Finding the pressure that gave Ag (hcp) a set electron mean free path at 300 K

Goal: an electron mean free path at 300 K of 47.4 nm (within 0.2 nm) for Ag (hcp), to be reached by adjusting the pressure. All runs used PBEsol in the unnamed plane-wave code. Runs were possible only at 0, 1.5, 3 and 4.5 GPa.

The series began at 0 GPa, with a result of 45.4 nm. The result of the first run, made at an end of the range of settings, was too low. That left only the settings on one side. 3 GPa was tried next and gave 47.5 nm. The result lay within the tolerance, so the search stopped there.